## Which of the crystals of space group P4/mmm has the wanted transverse speed of sound

We search 12 crystals of space group P4/mmm for a transverse speed of sound of 2.324 km/s, allowing 0.080 km/s. The candidates are calculated one after another with MACE-MPA-0, using MACE.

Below, each candidate is listed with its mean atomic mass, which is known beforehand.

<table>
<tr><th>candidate</th><th>mean atomic mass (u)</th></tr>
<tr><td>CsGeI2Br</td><td>107.85</td></tr>
<tr><td>SrSn2Pb</td><td>133.06</td></tr>
<tr><td>FeNi2Pd</td><td>69.91</td></tr>
<tr><td>MnCd2Cu</td><td>85.83</td></tr>
<tr><td>Co2NiPt</td><td>92.91</td></tr>
<tr><td>ZrRu2W</td><td>119.30</td></tr>
<tr><td>Ba3Hf2SnO9</td><td>68.78</td></tr>
<tr><td>HfZn5Ni</td><td>80.58</td></tr>
<tr><td>TiAlCo2</td><td>48.18</td></tr>
<tr><td>LuInN2</td><td>79.45</td></tr>
<tr><td>NiMo</td><td>77.32</td></tr>
<tr><td>MgSnTe2</td><td>99.55</td></tr>
</table>

The choice is guided by earlier results for crystals of space group P4/mmm, in which a higher mean atomic mass mostly comes with a lower transverse speed of sound. For the first candidate, CsGeI2Br, the calculation gives 1.626 km/s. The result is below the target. We therefore turn to a crystal with a lower mean atomic mass, namely MnCd2Cu (85.83 u), and obtain 1.946 km/s. The linear estimate from the last two results is a mean atomic mass of about 59.82 u. Of the crystals left, Ba3Hf2SnO9, at 68.78 u, is nearest, and it gives 3.445 km/s. A linear estimate based on the last two results points to a mean atomic mass of about 81.53 u. We take HfZn5Ni, whose mean atomic mass of 80.58 u is closest among those left, and get 2.329 km/s. No further crystals need to be checked, since this one is within the tolerance of the target.